Screening crystals of space group Cm by density

Candidates: 10 crystals of space group Cm. Target density: 5.3 g/cm³, within 0.1 g/cm³. Method: PBEsol in GPAW, one candidate at a time. Below, each candidate appears with its known mean atomic mass.

| candidate | mean atomic mass (u) |
|---|---|
| Ga5In2Sb5As2 | 95.49 |
| Hf2Sn2SeS7 | 74.82 |
| MnZnS2 | 46.11 |
| MnZnTe2 | 93.88 |
| Rb3Ge3I6BrCl2 | 92.43 |
| MgZnO2 | 30.42 |
| MnZnSe2 | 69.56 |
| Mo2AsP3 | 59.96 |
| NbVO4 | 34.64 |
| Y2ZrHfO7 | 50.87 |

Earlier results cover crystals of space group Cm. In these, the density is mostly higher where the mean atomic mass is higher. The search uses this as a guide.

The opening candidate, Mo2AsP3, yields 6.7 g/cm³.

The result exceeds the target. So the search moves to a lower mean atomic mass, picking MgZnO2 (30.42 u). The result is 4.3 g/cm³.

A straight line through the last two results puts the target at a mean atomic mass of about 42.73 u. Of the remaining candidates, MnZnS2 comes nearest, at 46.11 u. It gives 3.9 g/cm³.

The rule of thumb fails for MnZnS2. The result moved away from the target. The mean atomic mass is only a partial guide. To bring the value up, we pick Y2ZrHfO7, whose mean atomic mass of 50.87 u is higher. This yields 5.3 g/cm³.

This is the crystal that was looked for. The search took four runs.